**Nb (Fd-3m): setting the density by varying the share of Nb replaced by Ta**

For Nb (Fd-3m), the share of Nb replaced by Ta is sought at which the density comes to 14.970 g/cm³ (within 0.400 g/cm³). Calculations with OFR2 in VASP were used for this. Calculations can be carried out at 0, 16.7, 50, 83.3 and 100 % only.

Starting at 100 %, the result is 16.378 g/cm³. A result that is too high at the edge of the range leaves only one direction open. Accordingly, 83.3 % was chosen next, giving 15.079 g/cm³. The target is reached at 83.3 %, where 15.079 g/cm³ is obtained. This took two runs.